Problem: find the biaxial strain in the (100) plane for which the density of BiVO4 (I4_1/amd) is 6.24 g/cm³, within 0.01 g/cm³. Method: calculations with r2SCAN, carried out in VASP. Keep in mind that the crystal can be computed at -1.6, -0.8, 0, +0.8 and +1.6 % only.

A first run is made at -1.6 %, and it gives 6.38 g/cm³. It is known that stretching a crystal usually lowers its density. Since the value so far is too high, this points the search toward 0 %, and that setting gives 6.24 g/cm³. This is within the tolerance of the target, so the search ends here.